Which strain along [110] under uniaxial stress gives ZrSO (P4/nmm) a density of 5.738 g/cm³, within 0.004 g/cm³, is the question here, and calculations with PBEsol in VASP 6.6.1 settle it. We restrict the runs to -3, -2, -1 and 0 %, and no intermediate settings are computed.

At −1 %, the first calculation yields 5.765 g/cm³. The value so far is too high. Since stretching a crystal usually lowers its density, the search moves to 0 %, which gives 5.737 g/cm³. This is within the tolerance of the target value, so the search ends. From an interpolation between the runs, exactly 5.738 g/cm³ falls at about −0.04 %.